For SiC (zinc blende), we look for the thickness of a hydrogen-capped film with (110) faces that gives an ionisation energy of 5.027 eV, to within 0.002 eV. Each run is a PBEsol calculation in VASP 6.6.1. Before these calculations, the structures were relaxed with a different method, PBE. Only the settings 6.2, 10.8, 15.5 and 20.1 Å are open to calculation, and no values in between can be tried.

We begin at 15.5 Å and obtain 5.032 eV.

The value is too high, but from one run we cannot tell the direction. So we try 20.1 Å, which gives 5.026 eV. That is close enough to the target of 5.027 eV, so we stop.